# A survey of crystals that contain tin for a chosen effective hole mass

The task is to find, among 15 crystals that contain tin, a crystal with an effective hole mass of 1.61 mₑ, give or take 0.20 mₑ. Calculations with PBE, carried out in Quantum ESPRESSO 7.5, are made for one candidate after another.

The table below lists, for each candidate, the minimum direct gap obtained in earlier calculations.

```
candidate    structure  minimum direct gap (eV)
Si7Sn            I-42m                      0.6
KYSn2O6         P4/mmm                      1.9
Si2GeSn3S12         P1                      1.6
VAlSn2O8           I-4                      1.5
CdSnS3             R-3                      0.5
Zn2GeSnN4           Pc                      0.7
SnSiO4          C222_1                      3.0
Si9Sn              I-4                      1.2
SnCO4               C2                      2.3
Ti2Ge3SnO9      P4/mmm                      2.1
Si10GeSn            Cm                      0.9
Si7GeSn2            Cm                      0.5
BaSrSnPbO6        P3m1                      1.7
Hf2SiSnO8        I-4m2                      3.4
Hf2NiPtSn2         R3m                      1.1
```

Among crystals that contain tin, a larger minimum direct gap has mostly gone together with a larger effective hole mass in earlier results, and the search uses this to decide which candidate to try. Taking Si7Sn first, we obtain 0.20 mₑ. Because the last value is too low, the next candidate should have a larger minimum direct gap. Si9Sn, at 1.2 eV, is chosen and yields 0.21 mₑ. The result falls short of the target. We therefore choose KYSn2O6, with its larger minimum direct gap of 1.9 eV, and the calculation gives 1.70 mₑ. With that, the search is over, since this crystal matches the target within the tolerance after three runs.